## Search among crystals that contain arsenic for a given shear modulus

Among 9 crystals that contain arsenic, the workflow seeks one with a shear modulus within 0.9 GPa of 29.2 GPa, calculating the shear modulus with PET-OMAD-S in UPET for one candidate at a time.

The mean nearest-neighbour distance of every candidate is known from earlier calculations and is listed below.

```
candidate,structure,mean nearest-neighbour distance (Å)
LaTlAsCl,R3m,2.96
Al4AsP3,Pm,2.34
GaIn5As6,Pm,2.58
Al2Ga3As2P3,Cm,2.38
RbZn4As3,P4/mmm,2.64
In3As2P,I-4m2,2.60
Al2SbAs,R3m,2.52
PbAs2O6,P-31m,1.95
GaIn4As5,Cm,2.57
```

Within crystals that contain arsenic, candidates with a larger mean nearest-neighbour distance have mostly shown a lower shear modulus in earlier results, which directs the selection. The first candidate is RbZn4As3, with a shear modulus of 17.7 GPa. To raise the result, Al2Ga3As2P3 is tried, with a smaller mean nearest-neighbour distance of 2.38 Å. It gives 40.6 GPa. The last two results give a linear estimate of about 2.51 Å for the mean nearest-neighbour distance, so Al2SbAs, at 2.52 Å, is next. It gives 31.3 GPa. Linear estimate: mean nearest-neighbour distance of about 2.55 Å. Nearest remaining candidate: GaIn4As5 (2.57 Å), giving 25.9 GPa. The search ended without a match. Based on the results so far and the search rule, the wanted crystal should have a mean nearest-neighbour distance between 2.52 Å and 2.57 Å, but no untried candidate falls in that range. The closest result was that of Al2SbAs, at 31.3 GPa.